Search among crystals of three elements for a chosen bulk modulus

Which of 12 crystals of three elements has a bulk modulus of 52.91 GPa, within 2.00 GPa? The bulk modulus is calculated for one candidate at a time with PBE+D3(BJ) in CP2K.

Earlier calculations give the volume per atom of each candidate. They are listed below.

<table>
<tr><th>candidate</th><th>structure</th><th>volume per atom (Å³)</th></tr>
<tr><td>BaAlGe</td><td>P-6m2</td><td>28.23</td></tr>
<tr><td>SnPbI4</td><td>P2/m</td><td>41.91</td></tr>
<tr><td>ZnSnN2</td><td>R3m</td><td>13.95</td></tr>
<tr><td>AlBAs2</td><td>P-4m2</td><td>18.07</td></tr>
<tr><td>CdSnAs2</td><td>I-42d</td><td>28.62</td></tr>
<tr><td>SrAgAs</td><td>P6_3/mmc</td><td>24.43</td></tr>
<tr><td>Al4As3P</td><td>P-4m2</td><td>22.16</td></tr>
<tr><td>Al4AsP3</td><td>Amm2</td><td>20.90</td></tr>
<tr><td>CaAgAs</td><td>P6_3/mmc</td><td>21.73</td></tr>
<tr><td>Ca2LiTl</td><td>Heusler</td><td>27.45</td></tr>
<tr><td>LiMgSn</td><td>half-Heusler</td><td>21.59</td></tr>
<tr><td>GaInS2</td><td>R3m</td><td>23.76</td></tr>
</table>

Earlier results for crystals of three elements show that a larger volume per atom mostly goes with a lower bulk modulus. This guides the choice of candidates.

The search starts with Al4As3P. The result is 75.95 GPa.

The result is above the target. The next candidate should have a larger volume per atom. Ca2LiTl, at 27.45 Å³, gives 29.62 GPa.

A linear estimate from the last two results gives a volume per atom of about 24.79 Å³. The closest remaining candidate is SrAgAs, at 24.43 Å³. The result is 54.50 GPa.

That is close enough to 52.91 GPa. This crystal is the one looked for.